Worked example: finding the biaxial strain in the (001) plane at which AgMo7 (C2/m) reaches a chosen volume per atom

Let us find the biaxial strain in the (001) plane at which AgMo7 (C2/m) reaches a volume per atom of 15.77 Å³, to within 0.03 Å³. We try settings one at a time, calculating each with LAMMPS at the EAM level. Only the settings -1, 0, +1 and +2 % are open to us, so we work with these.

As a starting point we take 0 %, which gives 15.97 Å³. The current value is too high, and stretching a crystal usually gives it more volume. Both together point to −1 % as the next setting. Running it gives 15.78 Å³. This is within the tolerance, so the search ends here.